The following runs, performed with MACE-MPA-0+D3(BJ) in MACE, seek the biaxial strain in the (0001) plane that brings the maximum zone-centre phonon frequency without LO shift of TiSnSeS3 (P3m1) to 349.3 cm⁻¹, with a tolerance of 0.8 cm⁻¹. Calculations are available only at the following settings: 0, +0.8, +1.6 and +2.4 %.

At 0 %, the initial calculation yields 354.3 cm⁻¹.

At the extreme setting used first, the value was too high. This leaves only the settings on one side to be tried. The run at +0.8 % gives 349.2 cm⁻¹.

This lies within the tolerance around the target of 349.3 cm⁻¹, and the search ends after two runs.